Calculations with PBEsol in Quantum ESPRESSO serve to find the biaxial strain in the (001) plane at which the longitudinal speed of sound of GaInP2 (P-4m2) equals 5.414 km/s within 0.010 km/s. No settings other than -2, -1, 0, +1 and +2 % were accessible to the calculations.

At 0 %, the first run yields 5.322 km/s. Since the value is too low and one run leaves the direction open, the next run is at -1 %, giving 5.372 km/s.

A straight line through the last two runs reaches the target at about -1.8 %. The nearest available setting, -2 %, gives 5.411 km/s. The search thus ends after three runs, the target of 5.414 km/s being met within the tolerance.

The table below summarizes every run, arranged in the sequence in which it was performed.

```json
[
  {"strain (%)": 0, "longitudinal speed of sound (km/s)": 5.322},
  {"strain (%)": -1, "longitudinal speed of sound (km/s)": 5.372},
  {"strain (%)": -2, "longitudinal speed of sound (km/s)": 5.411}
]
```